Searching crystals of the CdI2 type for a chosen heat capacity at 300 K

Our goal is a heat capacity at 300 K of 18.1 J/(K·mol of atoms), within 0.2 J/(K·mol of atoms), among 9 crystals of the CdI2 type. We compute the heat capacity at 300 K of one candidate after another with PET-OMAD-S in UPET.

The next table collects the mean nearest-neighbour distance for each candidate, as found in earlier calculations.

```
candidate,mean nearest-neighbour distance (Å)
BaGe2,2.82
Ta2C,2.18
IrRu2,2.65
SrGe2,2.75
CaGe2,2.69
V2C,2.01
BaSi2,2.70
Ag2O,2.30
PtRu2,2.61
```

Earlier results for crystals of the CdI2 type show that those with a larger mean nearest-neighbour distance mostly have a higher heat capacity at 300 K. We use this to guide the choice. For BaSi2, our first candidate, the heat capacity at 300 K is 23.0 J/(K·mol of atoms). The value is too high. Next comes Ta2C, whose mean nearest-neighbour distance of 2.18 Å is smaller, and it gives 19.9 J/(K·mol of atoms). Too high. A smaller mean nearest-neighbour distance should help, so we try V2C (2.01 Å) and get 18.2 J/(K·mol of atoms). That value matches the target, 18.1 J/(K·mol of atoms), and the search ends after three runs.